**Formation energy screening of crystals that contain mercury**

The task is to find which of 15 crystals that contain mercury has a formation energy of -1.8287 eV/atom, within 0.0600 eV/atom. We calculate the formation energy one candidate at a time with PBEsol in SIESTA.

The table below lists the mean nearest-neighbour distance of each candidate from earlier calculations.

```
candidate       structure  mean nearest-neighbour distance (Å)
Zn2Hg3Te4Se            Cm                               2.6656
CdHgTeS            P4/mmm                               2.8501
HgCdSe2            P6_3mc                               2.6657
HgCdSe2            P4/mmm                               2.8115
HgPb              WC type                               3.2276
Zn3Cd6HgTe8Se2         C2                               2.6606
HgZnTe2              P3m1                               2.7074
ZnHgF3               R-3c                               2.1427
Ba2CdHgO4          P4/mmm                               2.2286
ZnHg7Te5Se3           R3m                               2.7293
Zr4CoHg              I422                               2.7718
MgZn2HgSe2S2         Ima2                               2.4216
CdHgTeSe             P3m1                               2.6957
ZnHg3Te2S2           P3m1                               2.5464
Zn4HgS5               R3m                               2.3528
```

Among crystals that contain mercury, those with a larger mean nearest-neighbour distance mostly have a higher formation energy, according to earlier results. We use this to choose the next candidate.

The first candidate is HgZnTe2, with a formation energy of -0.1953 eV/atom. To bring the value down, we pick a crystal with a smaller mean nearest-neighbour distance, ZnHgF3 at 2.1427 Å. It gives -1.8150 eV/atom. This crystal meets the target of -1.8287 eV/atom, so the search ends after two runs.